Search over strain along [100] under uniaxial stress for a chosen band gap of MgPbS2 (Pmmn)

Target: a band gap of 0.98 eV for MgPbS2 (Pmmn), within 0.01 eV. Calculations with LDA in GPAW search over strain along [100] under uniaxial stress. Structures were relaxed beforehand with PBEsol. Available settings for runs: -2, -1, 0, +1 and +2 %, and none in between.

The search starts at 0 % and gets 1.06 eV.

Too high so far. With a single run the direction is unknown, so +2 % is tried next: 1.15 eV.

On a straight line through the last two points, the target lies at about −1.8 %. A run at the nearest setting, −2 %, gives 0.96 eV.

The target lies between the results at −2 % and 0 %, so −1 % is next. It gives 1.01 eV.

No setting meets the target of 0.98 eV. It lies between the results of the neighbouring settings −2 % and −1 %, but neither is within tolerance. The closest is −2 %, at 0.96 eV. A straight line between the two results reaches the target at about −1.6 %.

The runs above, in sequence:

| strain (%) | band gap (eV) |
|---|---|
| 0 | 1.06 |
| 2 | 1.15 |
| −2 | 0.96 |
| −1 | 1.01 |